**Searching crystals of space group Imm2 for a target formation energy**

The aim is to find, among 10 crystals of space group Imm2, a crystal with a formation energy of -3.00 eV/atom, accepted within 0.10 eV/atom. Each candidate is calculated separately with PBE+U, using VASP.

Each candidate's mean atomic mass is already known. The table below lists these values.

| candidate | mean atomic mass (u) |
|---|---|
| BaLu2V2O7 | 58.4 |
| Ca8MnGe2O14 | 29.8 |
| MgFe5O8 | 30.8 |
| PrEu2Zn2Al10 | 56.4 |
| Gd4Dy6Si17 | 77.1 |
| Cs2Mn2Sb2O7 | 56.2 |
| EuMg7FeRu4 | 60.2 |
| SrCaFe4O8 | 34.2 |
| TiMnFe4O8 | 32.4 |
| EuY2Pt3Ge3 | 125.9 |

The choice of candidates is guided by earlier results for crystals of space group Imm2: there, a higher mean atomic mass mostly comes with a higher formation energy.

For the first candidate, TiMnFe4O8, the calculation gives -2.06 eV/atom. Since the value is too high, a candidate with a lower mean atomic mass is chosen next. This is Ca8MnGe2O14, whose mean atomic mass is 29.8 u, and its result is -2.95 eV/atom. This value matches -3.00 eV/atom within the tolerance, so this crystal is the one that was looked for.